**Strain along [001] under uniaxial stress needed for a given volume per atom in Ti2WSnS8 (C2/m)**

At what strain along [001] under uniaxial stress is the volume per atom of Ti2WSnS8 (C2/m) equal to 21.37 Å³, within 0.03 Å³? PBE calculations in GPAW give the answer. The search is limited to -2, -1, 0, +1 and +2 %, as runs at other settings are not possible.

The search starts at -1 %, with a result of 21.25 Å³. The current value is too low. It is known that stretching a crystal usually gives it more volume. This points to 0 %, and the run there gives 21.38 Å³. That result is close enough to 21.37 Å³. The search stops after two runs.